### Determination of the biaxial strain in the (0001) plane required for a given volume per atom of Ti3Co3Si2Ge (P-6)

Calculations with PBE, carried out in VASP 6.6.1, are used to find the biaxial strain in the (0001) plane at which Ti3Co3Si2Ge (P-6) has a volume per atom of 13.04 Å³, to within 0.03 Å³. At settings other than -2, -1, 0, +1 and +2 %, no runs could be done.

At +2 %, the first calculation yields 13.41 Å³. The current result is too high, and stretching a crystal usually gives it more volume. This fixes the side on which the next setting is chosen. At +1 % the calculation gives 13.33 Å³. By a linear estimate based on the last two runs, the target lies at about -2.6 %. The next run is therefore at -2 %, with the result 12.95 Å³. A straight line through the last two runs reaches the target at about -1.3 %. The nearest available setting is -1 %, which gives 13.09 Å³. No available setting meets the tolerance. The target of 13.04 Å³ lies between the results for the neighbouring settings -2 % and -1 %, of which -1 % comes closer, at 13.09 Å³. A straight line through the two results reaches the target near -1.4 %.